The target is a mean nearest-neighbour distance of 2.6888 Å for ZrHf7Si8 (Pmmm), with a tolerance of 0.0020 Å. The pressure is varied, and each setting is calculated with PBEsol in VASP 6.6.1. Only the values 0, 4, 8 and 16 GPa can be sampled in the calculations.

We start at 16 GPa. The result is 2.6748 Å. The value is too low at this point. We moved to 8 GPa, since pressure usually brings the atoms closer together. The new value is 2.6900 Å. This result lies close enough to the target of 2.6888 Å. The search stops after two runs. The runs, interpolated, place an exact 2.6888 Å at about 8.63 GPa.